The question is at which pressure the lattice parameter c of SrPbBr4 (P4/nmm) reaches 10.9240 Å, within 0.0700 Å. Calculations with rev-vdW-DF2 in Quantum ESPRESSO 7.5 are used to answer it. Only the settings 0, 2, 4 and 8 GPa were available for the calculations.

A first calculation was made at 4 GPa. It gave 11.1000 Å.

Given that pressure usually shortens the lattice parameters, a value that is too high indicates on which side the next setting should lie. Accordingly, 8 GPa was chosen and gave 10.7581 Å. The target of 10.9240 Å is bracketed by the results for 4 GPa and 8 GPa, which are neighbours among the available settings. Both miss the tolerance, so no setting is accepted. The result for 8 GPa is the closest, at 10.7581 Å. By linear interpolation the target would be reached at about 6.1 GPa.